We searched for the biaxial strain in the (100) plane that brings the mean nearest-neighbour distance of Si2GeN4 (Pm) to 1.743 Å within 0.001 Å, using PET-OMat-S in UPET 0.3.1. The possible settings are -3, -2, -1 and 0 %, and no others.

First result: 1.763 Å, at 0 %. So far the result is too high, and stretching a crystal usually moves its atoms apart. The search therefore moves to −1 %, with 1.757 Å.

A straight line through the last two runs reaches the target near −3.3 %. The nearest available setting, −3 %, gives 1.743 Å. The result is within tolerance, which ends the search after three runs.